We want to find the biaxial strain in the (0001) plane at which ZnCdTeSe (R3m) has an in-plane stress of 1.3 GPa, to within 0.1 GPa. The calculations are done with PBE in GPAW. For this question, only the settings -1.6, -0.8, +0.8 and +1.6 % are open to us in the runs.

The first run, at −0.8 %, gives −0.7 GPa. Known from physics: more stretching needs more tensile stress. With the current value too low, the search moves to +0.8 % and obtains 0.7 GPa. The last two runs, joined by a straight line, point to roughly +1.49 %. At +1.6 %, the nearest setting available, the result is 1.3 GPa. This lies within the tolerance around the target of 1.3 GPa, so the search ends after three runs.